A chosen lattice parameter a for FeSi2 (P4/mmm), reached by varying the share of Si replaced by Ge

We look for the share of Si replaced by Ge that brings the lattice parameter a of FeSi2 (P4/mmm) to 2.7048 Å (tolerance 0.0060 Å), calculating with SevenNet-l3i5 in SevenNet. Only a fixed set of settings can be run here: 0, 25, 50, 75 and 100 %.

At 75 %, the result is 2.7842 Å.

That is too high. One run alone does not tell which way to go, so the next is at 50 %. It gives 2.7424 Å.

The linear estimate from the last two runs is about 28 %. The closest available setting is 25 %, and it gives 2.7238 Å.

That was the right way, though not far enough. A run further on, at 0 %, gives 2.7038 Å.

This meets the target, and we stop.

If exactly 2.7048 Å is wanted, interpolation between runs points to about 1.2 %.

Below is a summary of the runs, in the sequence they were carried out.

```
share replaced (%),a (Å)
75,2.7842
50,2.7424
25,2.7238
0,2.7038
```